Here there are 11 crystals that contain tin, and the goal is the one whose mean nearest-neighbour distance comes to 2.9994 Å, within 0.0300 Å. Each candidate is calculated separately with r2SCAN+rVV10, using VASP.

Here is the mean atomic mass for each candidate, known before we start:

| candidate | structure | mean atomic mass (u) |
|---|---|---|
| Ge4Sn4Se7S | P1 | 84 |
| Ca2GeSnF8 | P4mm | 35 |
| SnI2 | Pnma | 124 |
| GeSn | zinc blende | 96 |
| SiSnTe | P4/nmm | 91 |
| SiSn | Cm | 73 |
| PtSnS4 | P3m1 | 74 |
| Sn2SeS | Amm2 | 87 |
| SnPbO2 | P4/nmm | 89 |
| GeSn6C5 | P3m1 | 70 |
| MoSn2Se3S3 | Cm | 74 |

We lean on earlier results for crystals that contain tin here, which show that those with a higher mean atomic mass mostly also have a larger mean nearest-neighbour distance.

1. The first candidate is Ca2GeSnF8, with a mean nearest-neighbour distance of 2.1604 Å.
2. We're below the target, so we pick GeSn, whose mean atomic mass of 96 u is higher. That gives 2.6420 Å.
3. The value is too low. The next choice is therefore SnI2, which has a higher mean atomic mass of 124 u, and its result is 3.0043 Å.

So this is the crystal we were looking for.